Screening crystals of space group I-4 by Debye temperature

This part looks for a crystal among 13 crystals of space group I-4 whose Debye temperature is 559 K, with a tolerance of 6 K. Candidates are calculated one after the other with LDA, using GPAW.

Earlier calculations give the volume per atom for every candidate, as shown in the following table.

| candidate | volume per atom (Å³) |
|---|---|
| LiIn2AgTe4 | 31.2 |
| BPSe4 | 21.4 |
| Al2CdSe4 | 24.3 |
| LiGa2CuTe4 | 26.8 |
| Li2AlGaTe4 | 28.4 |
| ZnAl2Se4 | 22.7 |
| WMoPb2O8 | 14.0 |
| HgAl2Se4 | 24.4 |
| Mg2SiPbP4 | 22.8 |
| Al2CuAgS4 | 18.8 |
| ZnGaInSe4 | 23.9 |
| AlInCdSe4 | 25.4 |
| ZrHfGe2O8 | 10.1 |

Among crystals of space group I-4, the Debye temperature has mostly been found to decrease as the volume per atom becomes larger in earlier results, so this helped decide which candidate to try next. Starting with WMoPb2O8, the Debye temperature comes out as 257 K. The value is too low. The next choice is therefore ZrHfGe2O8, which has a smaller volume per atom of 10.1 Å³, and its result is 562 K. The result is within the tolerance, which means this crystal is the answer, found after two runs.